## Finding the share of Hf replaced by Nb that gives HfTe2 (CdI2 type) a set lattice parameter a

We want the share of Hf replaced by Nb at which the lattice parameter a of HfTe2 (CdI2 type) reaches 3.761 Å, within 0.010 Å. r2SCAN+D3(BJ) calculations in GPAW answer this. We restrict the search to the settings we can compute, which are 0, 33.3, 66.7 and 100 %.

At 33.3 % the calculation gives 3.854 Å. Too high. To find the direction we need a second point. At 0 % the result is 3.965 Å.

We draw a straight line through the last two results. It hits the target near 61 %. We run at 66.7 %, the closest setting, and get 3.755 Å. This is close enough. We end the search here.